# Finding the biaxial strain in the (11-20) plane that gives Mg2ZnCdO4 (P3m1) a target minimum direct gap

Target: a minimum direct gap of 2.08 eV for Mg2ZnCdO4 (P3m1), give or take 0.01 eV. The setting to find is the biaxial strain in the (11-20) plane. Calculations are done with HSE06@PBE in GPAW. All structures were first relaxed with PBE. The calculations here then started from them. The available settings are 0, +1.2, +2.4 and +3.6 %. There are no runs at any other setting.

The first calculation, at 0 %, yields 2.13 eV.

We started at one end of the settings and landed too high. So the search continues on the only side left, with +2.4 %, giving 2.02 eV.

Draw a straight line through the last two points: it hits the target near +1.1 %. We take +1.2 %, the closest setting, and get 2.08 eV.

This lies within the tolerance of the target, and the search is done.

All runs so far, in the sequence in which they were made, are collected below.

<table>
<tr><th>strain (%)</th><th>minimum direct gap (eV)</th></tr>
<tr><td>0</td><td>2.13</td></tr>
<tr><td>2.4</td><td>2.02</td></tr>
<tr><td>1.2</td><td>2.08</td></tr>
</table>